### The work function of films with (101) faces compared with a target value

The task is to find, among 12 films with (101) faces, one with a work function of 4.81 eV, to within 0.04 eV. Each candidate is calculated separately with PBEsol in VASP. Earlier calculations give the mean nearest-neighbour distance for every candidate, as listed below.

\begin{tabular}{lrrr}
\hline
candidate & crystal structure & film & mean nearest-neighbour distance (Å) \\
\hline
Al3Cu2(101) & I4/mmm & 8.2 Å & 2.52 \\
BaRu2BiAs(101) & – & 8 Å, Bi at the surface & 2.62 \\
RuSn2(101) & I4/mcm & 6.4 Å & 2.67 \\
Al4CuPt(101) & P4/mmm & 13.4 Å & 2.48 \\
TlNi2S2(101) & I4/mmm & 7.1 Å & 2.29 \\
TiAl(101) & P4/mmm & 11.5 Å & 2.75 \\
CaCo2SiAs(101) & – & 7 Å, Si at the surface & 2.32 \\
Zr2Fe(101) & I4/mcm & 6.3 Å & 2.49 \\
Ta2Co(101) & I4/mcm & 7.6 Å & 2.47 \\
Zr2Ni(101) & I4/mcm & 6.0 Å & 2.59 \\
NiS(101) & P4\_2/mmc & 11.4 Å & 2.13 \\
FeGe2(101) & I4/mcm & 5.6 Å & 2.41 \\
\hline
\end{tabular}

For films with (101) faces, previous results suggest a simple guide: where the mean nearest-neighbour distance is larger, the work function is mostly smaller. The candidates are picked with this in mind.

The search starts with RuSn2(101), which gives 4.49 eV.

That is too low, so the next candidate has a smaller mean nearest-neighbour distance: Al3Cu2(101), with 2.52 Å. It gives 4.41 eV.

Contrary to the rule of thumb, Al3Cu2(101) takes the value further from the target. Clearly the mean nearest-neighbour distance is not the only factor, and we go on. Since the result lies below the target, we turn to a crystal with a smaller mean nearest-neighbour distance. This is CaCo2SiAs(101), at 2.32 Å, and it gives 4.56 eV.

The value is too low. A smaller mean nearest-neighbour distance should help, so TlNi2S2(101) (2.29 Å) is next. Its result is 4.84 eV.

With this result the search is complete, and this is the crystal that was looked for.